I ran PET-OMat-S in UPET to find the strain along [001] under uniaxial stress at which Pb5Se4S (Immm) reaches a volume per atom of 29.753 Å³. The tolerance was 0.020 Å³. Any run would have to use one of 0, +1.2, +2.4 and +3.6 %.

The first run, at +2.4 %, gives 29.662 Å³. Right now the value is too low. Since stretching a crystal usually gives it more volume, I moved to +3.6 %. The value there is 29.760 Å³. So the answer is +3.6 %, where the result is 29.760 Å³. The search took two runs. For exactly 29.753 Å³, interpolation between the runs gives about +3.51 %.